We searched for the share of P replaced by As that brought the maximum zone-centre vibration frequency of CaBe2P2 (P-3m1) to 525.3 cm⁻¹, within 2.0 cm⁻¹, using PBE calculations in the unnamed plane-wave code. Only the settings 0, 25, 50, 75 and 100 % were accessible to the calculations.

We started at 0 %, which gave 535.1 cm⁻¹.

The first result, obtained at the end of the available range, was too high. Only one direction was left to search, and 50 % was tried next. It gave 514.2 cm⁻¹.

A linear estimate from the last two runs put the target at about 23 %, so we ran at 25 %, the closest setting available. It gave 526.6 cm⁻¹.

With this result inside the tolerance, the search was complete after three runs.